For TiBe (CsCl type), the share of Be replaced by Ru is to be found at which the maximum zone-centre vibration frequency equals 450.11 cm⁻¹ to within 10.00 cm⁻¹. The question is answered by calculations with PBEsol, using VASP. No settings other than 0, 25, 50, 75 and 100 % were considered in the calculations.

First, a run at 50 % is performed, giving 480.11 cm⁻¹. The result lies above the target. To find the direction, a second run is performed at 0 %, which yields 528.89 cm⁻¹.

A straight line through the last two runs reaches the target at about 81 %. The nearest available setting is 75 %, which gives 452.84 cm⁻¹. The deviation from the target is within the tolerance. The search was therefore closed.

The runs are summarized in the following table in the order in which they were made.

| share replaced (%) | max. vibration at Γ (cm⁻¹) |
|---|---|
| 50 | 480.11 |
| 0 | 528.89 |
| 75 | 452.84 |